Tuning the density of TaN (WC type) by pressure

Target: a density of 15.677 g/cm³ (within 0.020 g/cm³) for TaN (WC type). The pressure is varied and each setting is calculated with PBEsol in GPAW. Calculations are available only at 0, 3, 6, 9 and 12 GPa.

At 6 GPa, the starting point, the result is 15.440 g/cm³. The value so far is too low. Since pressure raises the density, the next run uses 12 GPa, which gives 15.673 g/cm³. This value is close enough to 15.677 g/cm³, so no further runs are needed. Total: two runs.